At what biaxial strain in the (111) plane does AlAs (zinc blende) attain a strain normal to the plane of -0.86 %, to within 0.10 %? Calculations with PBEsol in VASP are used to answer this. Within this study, a crystal can be evaluated at -2, -1, +1 and +2 % only.

The search begins at -1 %, where the result is 0.55 %.
The result up to this point is too high. Given that a crystal that is stretched in a plane usually gets thinner across it, the setting +1 % is examined next. It gives -0.53 %.
According to a linear estimate based on the last two runs, the target should be met at about +1.6 %. At +2 %, the nearest setting that can be used, the result is -1.05 %.
The settings +1 % and +2 % are neighbours, and the target of -0.86 % lies between their results, but neither result is within the tolerance. The closer of the two is +2 %, with -1.05 %. A linear interpolation between them reaches the target at about +1.6 %.